Searching among crystals of three elements for a crystal with a target density

This experiment searches 13 crystals of three elements for a density of 11.79 g/cm³, allowing 0.30 g/cm³ either way. Each candidate is calculated separately with PBE, using VASP. As a guide, the mean atomic mass of each candidate, already known, is listed in the following table.

\begin{tabular}{lrr}
\hline
candidate & structure & mean atomic mass (u) \\
\hline
Ta3NbP4 & Pmmm & 95 \\
Fe2PI & R-3m & 67 \\
YAl3N4 & Pm-3m & 28 \\
Lu3GaO6 & Cm & 69 \\
GaFe2P & P2\_1 & 53 \\
VMoC & P3m1 & 53 \\
Ba2Ta2O7 & Fd-3m & 68 \\
FeSbO3 & R3m & 45 \\
In7Ag4Sb & R3m & 113 \\
TiTaRu4 & F-43m & 106 \\
K4NaCl5 & R-3m & 36 \\
FeNi3B3 & Cc & 38 \\
Cu3AgPt & Cm & 99 \\
\hline
\end{tabular}

Earlier results for crystals of three elements show that those with a higher mean atomic mass mostly have a higher density. This guides the choice of the next candidate. The first candidate is GaFe2P, with a density of 7.41 g/cm³. Since the value is too low, the next crystal should have a higher mean atomic mass. The choice is Cu3AgPt, at 99 u, and it yields 11.75 g/cm³. This crystal is the one that was looked for, so the search ends here.